In this example we want to find the strain along [100] under uniaxial stress at which the mean nearest-neighbour distance of AlB2PN2 (I-4m2) comes to 1.750 Å, within 0.001 Å. We answer this with calculations using PBEsol in VASP. Only -3.6, -2.4, -1.2 and 0 % are available as settings for the runs, and any answer must be chosen from among them.

We begin with a first run at 0 %, which gives 1.766 Å. Since the result so far is too high and since stretching a crystal usually moves its atoms apart, the sensible next step is −2.4 %. Running it gives 1.750 Å. The result lies within the tolerance, which means the search is finished. Reaching 1.750 Å took two runs.